Locating the biaxial strain in the (001) plane at which GePb5O8 (P-1) attains a given mean nearest-neighbour distance

At which biaxial strain in the (001) plane does the mean nearest-neighbour distance of GePb5O8 (P-1) come to 2.0621 Å, within 0.0008 Å? This was determined from rev-vdW-DF2 calculations performed in VASP. Runs are available at -2, -1, 0, +1 and +2 % and at no other settings.

The search started at 0 %, where the value obtained was 2.0654 Å.

It is known that stretching a crystal usually moves its atoms apart. With the current value too high, the search moved to -2 %, where the result was 2.0586 Å.

A linear estimate based on the last two runs places the target near -1.0 %. We therefore calculated at -1 %, the closest available setting, and obtained 2.0617 Å.

The result is within the tolerance, and no further runs were needed. In total the search took three runs.